Adjustment of strain along [11-20] under uniaxial stress to meet a volume per atom specification for Zr5AgSb3 (P6_3/mcm)

This memo reports a search for the strain along [11-20] under uniaxial stress at which Zr5AgSb3 (P6_3/mcm) has a volume per atom of 21.655 Å³, to within 0.020 Å³. All runs use PET-OMat-S in UPET. Only the following settings can be checked: -1.6, -0.8, 0, +0.8 and +1.6 %.

The first run, at -1.6 %, gives 21.417 Å³. At this stage the value is too low. Given that stretching a crystal usually gives it more volume, 0 % is the setting to try. It returns 21.584 Å³. The next setting comes from a straight line through the last two runs, which hits the target at roughly +0.68 %. Nearest available is +0.8 %, with 21.668 Å³. This lies within tolerance of the target of 21.655 Å³, and the search ends after three runs.